### Finding the share of Ge replaced by Sn that gives Ge (diamond) a wanted density

We want to find the share of Ge replaced by Sn at which Ge (diamond) attains a density of 5.04 g/cm³, to within 0.02 g/cm³. This is done with a series of calculations using PBE in the unnamed code. In answering it, we can draw only on calculations at 0, 37.5, 50, 75 and 100 %, the settings at which runs are possible.

At 75 %, the initial run gives a value of 5.33 g/cm³. The result is too high, but a single run leaves the direction open. A second calculation at 100 % gives 5.35 g/cm³. Turning back to the other side follows from the last step having gone the wrong way. At 50 % the result is 5.29 g/cm³.

Since the value moved toward the target but fell short, we go on to 37.5 % and obtain 5.25 g/cm³. The previous step moved toward the target without reaching it. We therefore continue to 0 %, where the result is 5.04 g/cm³. This lies within the tolerance of the target, so the search ends here.